For PtSnSe4 (single layer) I looked for the biaxial strain in its plane that gives a band gap of 0.75 eV, accepting a deviation of up to 0.01 eV. The calculations were done with LDA in Quantum ESPRESSO 7.5. The crystal structures were relaxed beforehand with PBEsol. Runs are available only at -2, -1, 0, +1 and +2 %.

The first run, at +2 %, gives 0.86 eV. The first run was at the end of the setting range, and its value was too high. With only one direction left, I moved to 0 %, which gave 0.75 eV. This is close enough to the target of 0.75 eV, and the search ends after two runs.